The task was to find the biaxial strain in the (001) plane at which the volume per atom of BaZrO3 (cubic perovskite) reached 15.206 Å³, within 0.070 Å³. This was determined with PBE calculations in VASP 6.6.1. No runs could be made outside the settings -3, -1.5, 0, +1.5 and +3 %.

Run one was done at -3 % and gave 14.563 Å³. It was known that stretching a crystal usually gives it more volume. As the current value was too low, the search moved to -1.5 %, which gave 14.876 Å³. The last two runs, joined by a straight line, indicated about +0.1 %. At 0 %, the closest available, the result was 15.202 Å³. The result met the target of 15.206 Å³ within the tolerance, so no further runs were made.